This report tracks a search for the pressure that brings the lattice parameter a of MgS (rock salt) to 5.0376 Å within 0.0080 Å, using PBEsol+D3(BJ)-ATM in the unnamed plane-wave code. At present, runs can be done only at 0, 2.5, 5 and 10 GPa.

The first run, at 0 GPa, gives 5.1278 Å. So far the result is too high, and pressure usually shortens the lattice parameters. The search therefore moves to 2.5 GPa, giving 5.0798 Å. A straight line through the last two runs reaches the target at about 4.7 GPa. The nearest available setting, 5 GPa, gives 5.0368 Å. That lies within tolerance of the target of 5.0376 Å. The search ends after three runs.